## The minimum direct gap of BaSrTi2O6 (R3m) as a function of biaxial strain in the (0001) plane: locating a target value

Our question concerns BaSrTi2O6 (R3m): which biaxial strain in the (0001) plane yields a minimum direct gap of 3.64 eV within 0.02 eV? We proceed by running G0W0@PBE calculations in VASP 6.6.1. Structural relaxation was carried out earlier with PBEsol and not repeated for these calculations. Since calculations could be done at -2, -1, 0 and +1 % only, the question must be answered among these values.

At 0 %, the starting point, the result is 3.54 eV. Too low so far. Since one run alone does not show which way to go, a second one follows at -1 %, yielding 3.48 eV. Fitting a straight line to the last two runs puts the target at about +1.7 %. We take +1 %, as close as we can get, and find 3.65 eV. Since this is within the tolerance of the target value, the search is complete after three runs.